Problem: which of 12 crystals of space group Pm-3m that contain fluorine has a density of 9.78 g/cm³, within 0.30 g/cm³? We calculate the density one candidate at a time, with PBE in VASP 6.6.1. Each candidate's mean atomic mass is given below. These values are known before the search begins.

| candidate | mean atomic mass (u) |
|---|---|
| Mo2F3 | 49.8 |
| LuF4 | 50.2 |
| Hf3OF3 | 86.9 |
| Na3TeF | 43.1 |
| Li3OF | 11.2 |
| Li3SeF | 23.8 |
| Na3OF | 20.8 |
| PdGe3F4 | 50.0 |
| K3OF | 30.5 |
| ReF4 | 52.4 |
| Ca3BF | 30.0 |
| Hf2F3 | 82.8 |

Among crystals of space group Pm-3m that contain fluorine, a higher mean atomic mass mostly goes with a higher density. This is known from earlier results. It helps us choose the next candidate. The search begins with ReF4, which gives 7.08 g/cm³. The last result lies below the target. We pick Hf2F3, since its mean atomic mass of 82.8 u is higher. Its result is 8.40 g/cm³. Too low. Next comes Hf3OF3, with a higher mean atomic mass of 86.9 u. It yields 10.19 g/cm³. The results so far, together with the rule that guided the search, place the wanted crystal at a mean atomic mass between 82.8 u and 86.9 u. None of the untried candidates has a mean atomic mass in that range. The closest result was that of Hf3OF3, at 10.19 g/cm³. The search therefore ends here without a match.